We look among 12 films that contain cobalt for one with a maximum atomic spin moment of 2.59 μB, to within 0.10 μB. Each candidate is calculated separately with LDA in VASP. Keep in mind that the geometries come from an earlier relaxation with PBE.

The densities of states near the Fermi level of the candidates, known from earlier calculations, are as follows:

```
candidate	crystal structure	film	DOS within 0.2 eV of the Fermi level (states/eV per atom)
MnFe2CoNi2(001)	P2/m	6.1 Å	0.98
Fe3CoNi(0001)	–	8 Å, Ni at the surface	0.99
Co3Ni2Si5(110)	–	10 Å, Ni at the surface	0.78
CoSi(110)	–	10 Å, Co at the surface	0.79
FeCo(110)	CsCl type	12.1 Å	0.83
FeCoB2(010)	Pmc2_1	11.8 Å	0.84
FeCoPd2(110)	Pmmm	8.7 Å	1.11
Fe3Co(010)	Cmmm	6.0 Å	1.05
Al2Co3Si(100)	–	8 Å, Si at the surface	1.10
CaCo2As2(101)	I4/mmm	3.7 Å	0.76
ScTaFeCo(110)	P4mm	8.7 Å	0.79
MnCoS2(11-20)	R-3m	5.3 Å	0.95
```

We rely on a trend seen earlier for films that contain cobalt: where the density of states near the Fermi level is higher, the maximum atomic spin moment is mostly larger as well. This helps decide which candidate comes next. Run 1: FeCoPd2(110), giving 2.99 μB. That is above the target, so the next candidate should have a lower density of states near the Fermi level: Fe3Co(010), whose density of states near the Fermi level is 1.05 states/eV per atom. It gives 2.66 μB. This crystal meets the target of 2.59 μB within the tolerance, so it is the one we were looking for, found after two runs.